The question is at which strain along [1-100] under uniaxial stress the mean nearest-neighbour distance of MgSiO3 (R3c) reaches 1.819 Å, within 0.001 Å. I answered it with revPBE calculations in VASP 6.6.1. Runs are restricted to the following settings: -2.4, -1.6, -0.8 and 0 %.

I started at 0 %, which gives 1.827 Å. So far the value is too high. The next setting follows from the fact that stretching a crystal usually moves its atoms apart, which points to −1.6 %. Its result is 1.819 Å. This is close enough to 1.819 Å, and the search ends after two runs.